Among 9 crystals of space group Pm that contain arsenic, one is to be found whose bulk modulus equals 51.3 GPa within a tolerance of 1.0 GPa. The candidates are calculated one after another, with PBEsol in the unnamed code. The table below lists the volume per atom of the candidates, taken from earlier calculations.

```
candidate     volume per atom (Å³)
Ga2In2As3N                  21.757
Ga6Sb3As2P                  25.053
GaIn3As2P2                  25.282
AlGaAsP                     21.478
Al3In5Sb6As2                30.738
In6Sb3As2P                  30.789
Al2AsP                      21.612
Al6Sb3As2P                  25.404
TaNbMo2As8                  17.114
```

The selection is guided by earlier results for crystals of space group Pm that contain arsenic, in which a larger volume per atom mostly accompanies a lower bulk modulus. For Al2AsP, taken first, the bulk modulus comes out as 79.3 GPa. A value above the target calls for a crystal with a larger volume per atom. The choice falls on Al6Sb3As2P (25.404 Å³), which yields 62.9 GPa. Since the result exceeds the target, the next candidate should have a larger volume per atom. Al3In5Sb6As2 is chosen (30.738 Å³), and 47.1 GPa is obtained. On the basis of the results obtained and the rule used to guide the search, the required crystal is expected to have a volume per atom between 25.404 Å³ and 30.738 Å³. None of the candidates not yet calculated falls within this interval. The closest value found is that of Al3In5Sb6As2, 47.1 GPa, and the search is therefore ended after three runs.